For TiCoSi (Pnma), find the strain along [010] under uniaxial stress at which the transverse strain comes to -0.462 % within 0.100 %. Each run is a calculation with PBE in GPAW. Results can be obtained for -3, -1.5, +1.5 and +3 %, and for no other settings.

A first calculation at +3 % yields -0.895 %. Here the value is too low. It is known that a crystal that is stretched in one direction usually shrinks across it, so -1.5 % is chosen next. The run gives 0.500 %. By a linear estimate from the last two runs, the target lies near +1.6 %. The closest setting available, +1.5 %, gives -0.460 %. Here the result meets the target of -0.462 % within the tolerance, and the search is finished.